### Adjusting the biaxial strain in the (0001) plane to reach a set density in Si3N4 (P31c)

We sought the biaxial strain in the (0001) plane at which the density of Si3N4 (P31c) reaches 3.211 g/cm³ to within 0.008 g/cm³, using PBEsol calculations in VASP. Runs are available at -3.6, -2.4, -1.2 and 0 % and at no other settings.

The first run was performed at 0 % and gave 3.160 g/cm³. The value obtained so far was too low. Since stretching a crystal usually lowers its density, the next run used -2.4 %, which gave 3.268 g/cm³. From a linear estimate through the last two runs, the target should be reached at roughly -1.1 %. At -1.2 %, the closest accessible setting, the value was 3.214 g/cm³. With this value inside the tolerance, the search was concluded.

All of the runs discussed so far are collected in the following table, in the sequence in which they were performed.

```json
[
  {"strain (%)": 0, "density (g/cm³)": 3.160},
  {"strain (%)": -2.4, "density (g/cm³)": 3.268},
  {"strain (%)": -1.2, "density (g/cm³)": 3.214}
]
```